One candidate at a time, SevenNet-l3i5 calculations in SevenNet give the maximum zone-centre phonon frequency without LO shift of 15 crystals of space group F-43m, until one reaches 234 cm⁻¹ within 30 cm⁻¹. The candidates and their mean nearest-neighbour distances, as found in earlier calculations, are these:

```
candidate,mean nearest-neighbour distance (Å)
GaNiCuAg,2.61
LiHf4CuS8,2.39
CsLiCrO4,1.96
MnCoNiGe,2.49
HfSiO4,1.68
SrCaHfPbO6,2.24
InBSF4,1.87
MgAl4CdO8,1.96
TiSiO4,1.66
SiPbO4,1.69
HfCo4Mo,2.52
ZrSiO4,1.69
CsRbSnCl6,2.76
Fe2NiSn,2.60
MgZnAgSi,2.80
```

Previous work on crystals of space group F-43m shows that their mean nearest-neighbour distances and maximum zone-centre phonon frequencies without LO shift mostly move in opposite directions, which guides the selection.

1. For Fe2NiSn, calculated first, the result is 198 cm⁻¹.
2. The result is below the target. We turn to MnCoNiGe, whose mean nearest-neighbour distance is smaller at 2.49 Å, and obtain 206 cm⁻¹.

This crystal is therefore the one sought, and the search ends after two runs.